The aim is to find which of 9 crystals that contain mercury has an effective hole mass of 1.180 mₑ, within 0.030 mₑ. The effective hole mass is calculated for one candidate at a time with PBE+D3(BJ) in VASP. For each candidate, the band gap was already available from earlier calculations:

```
candidate   structure  band gap (eV)
CdHgBr4          C2/m           1.78
Zn2CdHgS4        P3m1           0.78
HgPbSe2           R3m           0.64
ZnHgS2           P3m1           0.45
CdHgI4          P-4m2           1.45
CdHgBr2Cl2     P2_1/m           2.04
ZnCdHg2I8       I-42m           1.51
HgIF            P-4m2           0.53
CdHg3Br8        P-42m           1.49
```

The choice was guided by earlier results for crystals that contain mercury, among which those with a larger band gap mostly also have a larger effective hole mass.

Starting with HgPbSe2, the calculated effective hole mass is 0.471 mₑ.

Too low, so a crystal with a larger band gap is tried: CdHgBr4, at 1.78 eV, which gives 0.979 mₑ.

Since the value is too low, the next candidate is CdHgBr2Cl2, with a larger band gap of 2.04 eV. Its result is 1.199 mₑ.

This crystal meets the target within the tolerance, which ended the search after three runs.